# Locating a given band gap among crystals of space group C2

Out of 10 crystals of space group C2, the search looks for one with a band gap of 2.95 eV ± 0.10 eV. Each candidate is calculated in turn with r2SCAN in the unnamed code.

The formation energy of each candidate is known from earlier calculations and is listed below.

```
candidate     formation energy (eV/atom)
Zr4Se7S                          -1.2715
YAl4GaN6                         -1.1667
ZnCd2S3                          -0.8732
Cd2Si2AsP3                       -0.2666
YScSi2O7                         -3.4815
Cd2SiGeAs2P2                     -0.2003
AlGaP2S8                         -0.5713
Sn2SeS3                          -0.4227
Y2ScCuAg2O6                      -2.5053
Ag5Sn                             0.0141
```

Earlier results for crystals of space group C2 show that those with a higher formation energy mostly have a smaller band gap. This guides the choice of the next candidate.

The first calculation, for YScSi2O7, yields 5.29 eV.

The value is above the target. Next comes a crystal with a higher formation energy: Zr4Se7S, at -1.2715 eV/atom. Its result is 1.91 eV.

This result is too low. A crystal with a lower formation energy is therefore next. This is Y2ScCuAg2O6, with a formation energy of -2.5053 eV/atom. It gives 2.56 eV.

After three runs, the search is complete and has not found the wanted crystal. The interval from -3.4815 eV/atom to -2.5053 eV/atom is where its formation energy is expected to lie, judging by the results so far and the search rule, yet no remaining candidate falls inside it. The value closest to the aim of 2.95 eV was 2.56 eV, obtained for Y2ScCuAg2O6.